This section records a search among 11 crystals of space group C2 for one with a minimum direct gap of 1.39 eV, with a tolerance of 0.10 eV. Candidates are calculated one after another with PBEsol using VASP 6.6.1.

The following table lists the formation energy of the candidates, drawn from calculations carried out earlier.

```
candidate     formation energy (eV/atom)
Si6GeSnO16                        −2.537
Sc3InB2N6                         −0.849
Li6HS2Cl                          −1.121
MgAlInTe2S2                       −0.720
Pb2P2S7                           −0.373
Cs2GePbO4                         −1.543
Li3Cu5O4                          −0.928
Sc3Ga2InN6                        −1.016
CdSi2PbO7                         −2.024
Zr3Si3N8                          −1.283
ZnAu2SiSe2S2                      −0.276
```

Earlier results for crystals of space group C2 show that those with a higher formation energy mostly have a smaller minimum direct gap. This trend, which holds for crystals of space group C2, guides the choice of candidates.

The search starts with ZnAu2SiSe2S2, which gives 0.79 eV. The result is below the target, which points to a crystal with a lower formation energy. MgAlInTe2S2, whose formation energy is −0.720 eV/atom, gives 1.49 eV. The crystal sought has therefore been found, after two runs.